The density of MoP (WC type) depends on the biaxial strain in the (0001) plane. We seek the setting that gives 7.302 g/cm³, within 0.020 g/cm³, using calculations with r2SCAN in VASP. Runs may be carried out at 0, +1.2, +2.4 and +3.6 %, and at no other settings.

Starting at +3.6 %, we obtain 6.944 g/cm³. We know from physics that stretching a crystal usually lowers its density. With the present value too low, the appropriate next setting is +1.2 %, and the calculation there gives 7.181 g/cm³.

From a linear estimate based on the last two runs, the target should be reached at about 0.0 %. The run at 0 %, the nearest possible setting, gives 7.306 g/cm³. This lies within the tolerance of the target, and the search ends here after three runs.